From a set of 9 crystals of space group C2/m that contain germanium, a crystal with a shear modulus of 69.0 GPa is sought, with a tolerance of 4.0 GPa. The shear modulus is computed for one candidate at a time using r2SCAN in the unnamed code.

The following table gives the mean nearest-neighbour distance of each candidate, taken from previous calculations.

```
candidate    mean nearest-neighbour distance (Å)
Si5Ge                                     2.3643
Si3GeO8                                   1.7723
Sr4GeSnO8                                 2.0900
GeSn2Te4                                  2.9698
SiGe                                      2.3766
Ti3GeO8                                   1.9142
GeSn3O8                                   1.9610
GeSn2Te2Se2                               2.8770
ReGe2                                     2.5434
```

Previous calculations on crystals of space group C2/m that contain germanium show a tendency for the shear modulus to be lower when the mean nearest-neighbour distance is larger. This tendency informs the choice of the next candidate.

1. The first calculation is carried out for Ti3GeO8 and yields a shear modulus of 125.3 GPa.
2. The target has been exceeded, which calls for a larger mean nearest-neighbour distance. The next candidate is Si5Ge, with 2.3643 Å, and the result is 66.8 GPa.

This crystal is therefore the one sought, and the search ends after two runs.